The aim is to find which of 15 crystals of space group Imm2 that contain arsenic has a band gap of 0.25 eV, within 0.05 eV. The band gap is calculated for one candidate at a time with PBEsol in GPAW 26.7.0. Before these calculations, the structures had been relaxed with r2SCAN. The following table gives the known mean atomic mass of every candidate.

```
candidate   mean atomic mass (u)
Ga3As2P                    65.00
B3SbAs2                    50.67
Ga2InAs2P                  72.51
Al3SbAsP                   51.43
Al2InSbAs2                 73.40
AlIn2Sb2As                 95.84
AlIn2SbAs2                 88.04
Al2GaSb2As                 73.69
B3SbAsP                    43.35
Al2InAsP2                  50.94
Al2GaAsP2                  43.43
AlIn2As3                   80.23
GaIn2SbAs2                 95.16
Ga3SbAsP                   72.80
GaIn2Sb2As                102.97
```

Among crystals of space group Imm2 that contain arsenic, earlier calculations indicate that those with a higher mean atomic mass generally have a smaller band gap, and the selection was made on this basis.

1. The first candidate is Ga3As2P, with a calculated band gap of 0.87 eV.
2. This result is too high, so a crystal with a higher mean atomic mass is taken next: AlIn2SbAs2, with 88.04 u. It gives 0.00 eV.
3. A linear estimate from the last two results places the target near a mean atomic mass of 81.42 u. The closest remaining candidate is AlIn2As3 (80.23 u), which gives 0.27 eV.

As the result lies within the tolerance, the search ended with this crystal.